### Finding the biaxial strain in the (0001) plane that gives Ge (P6_3/mmc) a chosen density

For Ge (P6_3/mmc), we look for the biaxial strain in the (0001) plane at which the density comes to 5.04 g/cm³, within 0.02 g/cm³. Each run is a calculation with PBE in GPAW 26.7.0. Calculations are available only at the following settings: 0, +1.5, +3 and +4.5 %.

A first run at +1.5 % yields 4.91 g/cm³. The value so far is too low. Since stretching a crystal usually lowers its density, the next setting should lie on the side this indicates, so we try 0 %. It gives 5.03 g/cm³. That is close enough to 5.04 g/cm³, and the search stops after two runs.